### Finding the pressure at which RuPbO3 (cubic perovskite) reaches a given lattice parameter a

At which pressure does RuPbO3 (cubic perovskite) have a lattice parameter a of 3.912 Å, within 0.004 Å? The calculations below, done with PBE in GPAW, answer this. The available settings for runs are 0, 2.5, 5, 7.5 and 10 GPa, and no others.

I started at 0 GPa, which gives 3.984 Å. The value so far is too high. Since pressure usually shortens the lattice parameters, the next run was 5 GPa, which gave 3.946 Å.

The linear estimate from the last two runs is about 9.5 GPa. The closest setting available is 10 GPa, giving 3.911 Å. That is close enough to 3.912 Å, so no further runs are needed.